We sought, among 8 crystals that contain nitrogen, a crystal with a Debye temperature of 448 K to within 20 K. Candidates were calculated one after another with MACE-MPA-0+D3(BJ) using MACE.

The volume per atom of each candidate, known from earlier calculations, is listed in the following table.

| candidate | structure | volume per atom (Å³) |
|---|---|---|
| YSc2InN4 | R3m | 12.4 |
| YScInN3 | Imm2 | 12.8 |
| YSc2In3N6 | C2/m | 12.5 |
| HfGe5N4O6 | Cm | 11.5 |
| HfSi5N8 | R-3m | 9.1 |
| ZrSiN2O | Cc | 15.3 |
| Ga2InN3 | Imm2 | 12.7 |
| GaB3N4 | P-43m | 7.1 |

The choice of candidates was guided by earlier results for crystals that contain nitrogen, in which a larger volume per atom mostly goes with a lower Debye temperature. The calculation for HfSi5N8, taken first, gives 977 K. Since the result is too high, YScInN3, whose volume per atom is larger at 12.8 Å³, was calculated next, giving 603 K. To lower the result, we selected a crystal with a larger volume per atom: ZrSiN2O, at 15.3 Å³. Its calculation yields 439 K. The result lies within the tolerance, and this crystal is therefore the one sought.